### Matching a target substitution energy among silicon-doped crystals

Among 15 silicon-doped crystals, which one reaches a substitution energy of -3.473 eV, within 0.300 eV? Calculations with PET-OMat-S in UPET 0.3.1 go through them one at a time.

Here is the change in volume per atom for each candidate, taken from earlier calculations.

```
candidate,crystal structure,defect,change in volume (%)
LaTaN2O,Fmmm,"Si-doped, cell of 30 atoms",4.5
Mg2GeO4,spinel,"Si-doped, cell of 56 atoms",-0.9
Ag3AsO4,P-43n,"Si-doped, cell of 32 atoms",-2.4
MgSe,rock salt,"Si-doped, cell of 54 atoms",0.5
SrAlSnH,P3m1,"Si-doped, cell of 36 atoms",-1.7
MgAl2O4,R3m,"Si-doped, cell of 28 atoms",1.9
Ga2O3,R-3c,"Si-doped, cell of 40 atoms",-1.3
Ga2InAs3,Cmc2_1,"Si-doped, cell of 24 atoms",-0.1
AlInO3,R32,"Si-doped, cell of 40 atoms",-2.3
Ga3SbAsP,P3m1,"Si-doped, cell of 24 atoms",0.0
Ge,diamond,"Si-doped, cell of 32 atoms",-0.6
AlGaBAs3,P3m1,"Si-doped, cell of 54 atoms",-0.2
AlGa4As5,R3m,"Si-doped, cell of 40 atoms",-0.1
GaAl3N4,P3m1,"Si-doped, cell of 32 atoms",-1.8
Al3SbAsP,P3m1,"Si-doped, +2.4% biaxial strain in the (0001) plane, cell of 24 atoms",-0.6
```

In earlier results for silicon-doped crystals, a higher substitution energy mostly came with a larger change in volume per atom, so the change in volume per atom serves as a guide.

We start with Si-doped MgSe. Its substitution energy comes out at 4.657 eV. The result is above the target. Moving to a smaller change in volume per atom, we try Si-doped Ag3AsO4 (-2.4 %), which gives -3.477 eV. This crystal fits the target, and the search ends here.